This search looked for the biaxial strain in the (001) plane that brought the band gap of AlGa5As6 (Cm) to 0.251 eV, within 0.010 eV, using PBE calculations in GPAW. Runs were possible only at -1.5, -0.75, 0 and +0.75 %.

The first run, at 0 %, gave 0.385 eV. The value exceeded the target, and one run alone gave no direction. A run at +0.75 % followed and gave 0.257 eV. Since this lay within the tolerance, the search was complete.